The question is which biaxial strain in the (11-20) plane brings the volume per atom of NbSi2C3 (P3m1) to 11.17 Å³, within 0.03 Å³. Calculations with PBE in CP2K answer it. Runs are possible only at -3.6, -2.4, -1.2 and 0 %.

The search starts at −1.2 %. The result is 11.55 Å³. The value so far is too high. It is known that stretching a crystal usually gives it more volume. This points to −2.4 %. The run there gave 11.35 Å³. A straight line through the last two results points to roughly −3.5 %. The next run uses −3.6 %, the nearest setting. It yields 11.18 Å³. The target is met at −3.6 %, with 11.18 Å³. In total, three runs were needed.